The task is to find, among 12 crystals of space group Pm-3m, a crystal with a mean nearest-neighbour distance of 2.996 Å, to within 0.040 Å, calculating one candidate at a time with r2SCAN+D3(BJ) in VASP.

Each candidate's mean atomic mass is already available, as listed here:

| candidate | mean atomic mass (u) |
|---|---|
| Sn | 119 |
| Se | 79 |
| Sr4SeS3 | 66 |
| Li3AgBr4 | 56 |
| S | 32 |
| CaB6 | 15 |
| Al3InN4 | 31 |
| Na4BrCl3 | 35 |
| CsK3H4 | 32 |
| Te | 128 |
| LiAg3Br4 | 81 |
| Si | 28 |

So, going by earlier results for crystals of space group Pm-3m, a higher mean atomic mass mostly means a larger mean nearest-neighbour distance, and that is how the candidate is chosen. The first calculation is for CaB6, and the result is 1.859 Å. We're below the target, so we pick Te, whose mean atomic mass of 128 u is higher. That gives 3.167 Å. Drawing a straight line through the last two points, the target should sit near a mean atomic mass of 113 u. The closest remaining candidate is Sn, at 119 u, which gives 3.037 Å. We're above the target, so we pick LiAg3Br4, whose mean atomic mass of 81 u is lower. That gives 2.850 Å. We were aiming for 2.996 Å, and combining everything computed so far with the rule we searched by, the wanted crystal should have a mean atomic mass between 81 u and 119 u. The trouble is that no untried candidate lies in that range. Across four runs, the closest value was 3.037 Å, for Sn.